To find the biaxial strain in the (001) plane that gives WSnO5 (Pm) a band gap of 0.300 eV within 0.006 eV, I ran PBEsol calculations in VASP. The available settings for runs are -1, -0.5, 0, +0.5 and +1 %, and no others.

The first setting is -0.5 %. The result is 0.382 eV. The value lies above the target. To learn which way to go, a second run was made at -1 %, giving 0.465 eV. The linear estimate from the last two runs is about -0.01 %. The closest setting available is 0 %, giving 0.355 eV. A straight line through the last two runs reaches the target at about +0.50 %. The nearest available setting is +0.5 %, which gives 0.313 eV. The last step went the right way but not far enough, so the next run is at +1 %, further on. It gives 0.299 eV. This meets the target of 0.300 eV within the tolerance, and the search stops after five runs. Between the runs, interpolation gives 0.300 eV at about +0.964 %.